The aim is to find the biaxial strain in the (111) plane at which the in-plane stress of HfOs (CsCl type) reaches -4.2 GPa, within 0.8 GPa. Calculations with MACE-MPA-0 in MACE are used to answer this. Only the settings -2, -1, +1 and +2 % were available for the runs.

A first calculation at -2 % returns -8.9 GPa. At this point the result is too low. It is known that more stretching needs more tensile stress. This points the search toward -1 %, where the value is -4.3 GPa. This meets the target of -4.2 GPa within the tolerance, so the search stops after two runs.